Using PBEsol in GPAW 26.7.0, we calculate the electron affinity of one candidate after another from 13 films that contain oxygen until one comes within 0.100 eV of 1.107 eV. The geometries were not relaxed with the method used here but beforehand with HSE06.

The table below lists the band gap of each candidate, taken from earlier calculations.

```
candidate       crystal structure    film  band gap (eV)
Li2O(311)            antifluorite  18.0 Å            3.0
TiO2(101)                I4_1/amd  10.5 Å            2.5
YTaO4(110)                   C2/c   4.7 Å            4.4
ScVO4(101)                 I4_1/a  13.2 Å            2.6
HfGeO4(101)                I4_1/a  13.2 Å            3.4
GaHO2(010)                   Pnma   5.9 Å            3.0
SrTa2O6(11-20)              P-31m  10.6 Å            4.1
BeO(101)                 P4_2/mnm   4.6 Å            5.8
NbAlO4(010)              P2_12_12   9.9 Å            2.2
ZrGe2O6(10-10)              P-31m  12.7 Å            2.8
TeO2(100)                P4_12_12  12.1 Å            2.9
TaGaO4(010)                  P2/c  11.2 Å            3.0
HfO2(110)                  P2_1/c  10.8 Å            3.9
```

Within films that contain oxygen, earlier calculations suggest that a larger band gap usually comes with a smaller electron affinity. That tendency guides which candidate is tried next.

We start with GaHO2(010). Its electron affinity is 4.401 eV. As the result lies above the target, the next choice is YTaO4(110), with a larger band gap of 4.4 eV. It gives 2.052 eV. That is too high, so the next candidate is a crystal with a larger band gap: BeO(101), whose band gap is 5.8 eV. It gives 1.127 eV. That matches the target, 1.107 eV, and the search ends here.